We ask at which biaxial strain in the (001) plane the density of Fe2Ni2Pt (Cm) reaches 11.704 g/cm³, within 0.020 g/cm³, and answer this with PBEsol calculations in VASP. It should be kept in mind that the calculations were restricted to -1.5, 0, +1.5 and +3 %.

A first calculation at 0 % gives a value of 11.924 g/cm³. The current value is too high, and the physics offers a clear guide here: stretching a crystal usually lowers its density. Following this, the search turns to +3 %, where the value is 11.703 g/cm³. That result is close enough to the target, so no further runs are needed. In total the search took two runs. To reach exactly 11.704 g/cm³, an interpolation between the runs suggests a setting of about +2.99 %.